This part records a search among 8 crystals that contain selenium for an effective hole mass of 0.84 mₑ, within 0.03 mₑ. Each candidate was calculated on its own with PBEsol in FLEUR. I took the crystal structures as relaxed with PBE+D3(BJ) and did not relax them again.

The table below lists the minimum direct gap of each candidate, taken from earlier calculations.

| candidate | minimum direct gap (eV) |
|---|---|
| HfSnSe3S (P3m1) | 0.9 |
| WMoTe2Se2 (P3m1) | 1.2 |
| Sc2Se3 (R-3m) | 1.7 |
| WMoSe2S2 (P-6m2) | 0.7 |
| InBiTeSe2 (R3m) | 1.1 |
| Zr2SeS3 (P3m1) | 1.0 |
| BiAsTeSe2 (R3m) | 0.4 |
| GaInSeS (R3m) | 0.4 |

Earlier results show that, among crystals that contain selenium, a larger minimum direct gap mostly goes with a larger effective hole mass. This guided which candidate I tried next.

1. First I calculated BiAsTeSe2 and got 0.16 mₑ.
2. Since the result was too low, the next candidate needed a larger minimum direct gap. I chose WMoTe2Se2, with 1.2 eV, and got 1.04 mₑ.
3. From a linear estimate through the last two results, the target lies near a minimum direct gap of 1.0 eV. The closest remaining candidate is Zr2SeS3, at 1.0 eV. It gave 0.28 mₑ.
4. A straight line through the last two results puts the target at a minimum direct gap of about 1.1 eV. Of the candidates left, InBiTeSe2 comes nearest with 1.1 eV, and it gave 0.41 mₑ.

The search ended with no crystal found. From the rule I followed and the values collected so far, I expected the minimum direct gap of the wanted crystal to fall between 1.1 eV and 1.2 eV. No candidate left untried has a minimum direct gap in that interval. Of the crystals I did compute, WMoTe2Se2 came closest, with 1.04 mₑ.